Searching crystals of space group P3m1 that contain sulfur for a target effective electron mass

Here the task is to find, among 15 crystals of space group P3m1 that contain sulfur, a crystal with an effective electron mass of 0.94 mₑ, within 0.03 mₑ. The effective electron mass is calculated in VASP with r2SCAN, candidate by candidate. Before these calculations, the structures were relaxed with PBEsol.

For each candidate the minimum direct gap is already known from earlier work of this kind and appears in the table that follows.

| candidate | minimum direct gap (eV) |
|---|---|
| Mg8SeS7 | 3.45 |
| Pb2SeS | 1.44 |
| Mg3Cd3SeS5 | 2.23 |
| LaScS3 | 2.25 |
| CdPbTeS | 1.44 |
| Zn2CdHgS4 | 1.20 |
| Cd2HgSeS2 | 0.43 |
| Cd2PbSeS2 | 1.73 |
| AgSbSO | 1.74 |
| ZnHgS2 | 0.88 |
| CdSnTeS | 1.26 |
| Zn2Cd4Se3S3 | 1.24 |
| Zn3Cd3SeS5 | 1.77 |
| Be3Cd3SeS5 | 2.19 |
| InBiS2 | 1.86 |

Earlier results for crystals of space group P3m1 that contain sulfur show that those with a larger minimum direct gap mostly have a larger effective electron mass. This relation guides the choice among the candidates.

The search starts with Cd2PbSeS2, which gives 0.76 mₑ.

Since the value is too low, InBiS2 is chosen next for its larger minimum direct gap of 1.86 eV. It yields 0.94 mₑ.

It is thus the crystal that was looked for.